For SnS (Cmcm), the biaxial strain in the (010) plane yielding a volume per atom of 25.195 Å³ to within 0.080 Å³ is sought. optB88-vdW calculations with SIESTA are used for this purpose. Only the settings -2, -1, 0, +1 and +2 % were accessible to the calculations.

An initial run at 0 % yields 25.597 Å³. The current value was too high. Given that stretching a crystal usually gives it more volume, a run at -1 % was carried out, and 25.236 Å³ was found. With this value, the target of 25.195 Å³ is reached within the tolerance after two runs, and the search was stopped.